Biaxial strain in the (0001) plane required for a target density in LiRh (WC type)

At which biaxial strain in the (0001) plane does the density of LiRh (WC type) reach 6.82 g/cm³, within 0.02 g/cm³? Calculations with SevenNet-l3i5 in SevenNet 0.13.0 answer this. Runs are available only at -3, -2, -1 and 0 %.

Starting at -3 % gives a value of 7.07 g/cm³. So far the value was too high. The next setting, -1 %, lies on the side indicated by the fact that stretching a crystal usually lowers its density. Its result was 6.83 g/cm³. This lies within the tolerance of the target, so the search ends.